## The biaxial strain in the (001) plane required for a target minimum direct gap of Si2Ge3Sn (Imm2)

The task is to find the biaxial strain in the (001) plane at which Si2Ge3Sn (Imm2) has a minimum direct gap of 0.585 eV, within 0.020 eV, using r2SCAN in VASP. The geometries used here had been relaxed with PBE. Calculations are available only at the following settings: -2.4, -1.2, 0, +1.2 and +2.4 %.

The search begins at −1.2 %, with a result of 0.753 eV. This is too high, and one run does not show which way to go. A second run at +1.2 % gives 0.588 eV. With this value inside the tolerance, the search is complete after two runs.